My goal was a volume per atom of 20.264 Å³ for NbW2MoSe8 (Imm2), within 0.040 Å³, by adjusting the biaxial strain in the (010) plane. I did the calculations in VASP at the PBE+D3(BJ) level. Runs are possible only at 0, +0.75, +1.5 and +2.25 %.

Starting at 0 %, I got a value of 20.047 Å³. The last result was too low, and since stretching a crystal usually gives it more volume, +0.75 % was the sensible next setting. That run gave 20.289 Å³. This is close enough to 20.264 Å³, and the search ended with that run.